**The pressure at which Rb2SnCl6 (Fm-3m) attains a prescribed minimum direct gap**

For Rb2SnCl6 (Fm-3m), the pressure is sought at which the minimum direct gap equals 2.94 eV within a tolerance of 0.01 eV. The calculations use r2SCAN in GPAW 26.7.0. At settings other than 0, 0.5, 1, 1.5 and 2 GPa, no runs could be done.

At 0 GPa, the first calculation yields 3.05 eV. The value from the first run is too high, and that run used the extreme setting. Accordingly, the search continues on the one remaining side with 0.5 GPa, which gives 3.01 eV. A linear estimate from the last two results places the target near 1.37 GPa. The run is made at 1.5 GPa, the closest available setting, and yields 2.94 eV. With this value the tolerance is met, and the search is complete.